At which share of S replaced by P does the lattice parameter a of NaCrS2 (R-3m) reach 3.5894 Å, within 0.0020 Å? Calculations with SevenNet-0 in SevenNet can answer this. Runs were possible at a fixed set of settings only. These were 0, 7.14, 12.5 and 25 %.

The search begins at 25 %, with a result of 3.5591 Å. The first run sat at one end of the range of settings, and its value was too low. That leaves only settings on one side. The next run uses 12.5 %. It gives 3.5781 Å.

Fitting a straight line to the last two runs gives about 5.1 %. So the next run is at 7.14 %. It gives 3.5854 Å. We keep going the same way, to 0 %. That gives 3.5941 Å. The search ends without a match. The target of 3.5894 Å lies between the results for 0 % and 7.14 %, two neighbouring settings. Neither result is within the tolerance. The closest is 7.14 %, with 3.5854 Å. A straight line between the two results reaches the target at about 3.9 %.